**Crystals that contain phosphorus screened for minimum direct gap**

The target is a minimum direct gap of 2.05 eV, within 0.06 eV. The candidates are 13 crystals that contain phosphorus. They are calculated one after the other with TPSS in VASP. The crystal structures were relaxed beforehand with PBE. Already known for all candidates is the mean atomic mass, listed here:

<table>
<tr><th>candidate</th><th>mean atomic mass (u)</th></tr>
<tr><td>Li3PSe4 (I-42m)</td><td>46.0</td></tr>
<tr><td>AlIn3As2P2 (R3m)</td><td>72.9</td></tr>
<tr><td>AlB5P6 (Cm)</td><td>22.2</td></tr>
<tr><td>Si2P2O (Cmc2_1)</td><td>26.8</td></tr>
<tr><td>Al2GaAs2P (Imm2)</td><td>50.8</td></tr>
<tr><td>Al2In3Sb3P2 (Imm2)</td><td>82.6</td></tr>
<tr><td>CsBa2PCl2 (P-6m2)</td><td>84.9</td></tr>
<tr><td>GaInP2 (P3m1)</td><td>61.6</td></tr>
<tr><td>AlP (zinc blende)</td><td>29.0</td></tr>
<tr><td>Al5SbAs3P (Imm2)</td><td>51.2</td></tr>
<tr><td>Al5Sb2P3 (R3m)</td><td>47.1</td></tr>
<tr><td>Al2Ga2InP5 (Imm2)</td><td>46.3</td></tr>
<tr><td>Ca3Zn6BiAs3P2 (P31m)</td><td>67.2</td></tr>
</table>

Among crystals that contain phosphorus, those with a higher mean atomic mass mostly have a smaller minimum direct gap. We use this trend to choose the next candidate.

1. The first candidate is AlP. Its minimum direct gap comes out at 3.42 eV.
2. Above target. We move to a higher mean atomic mass and calculate GaInP2, at 61.6 u. This gives 0.78 eV.
3. A linear estimate from the last two results points to a mean atomic mass of about 45.9 u. The closest candidate left is Li3PSe4, with 46.0 u. Its result is 2.04 eV.

The result matches the target within the tolerance. The search ends with this crystal after three runs.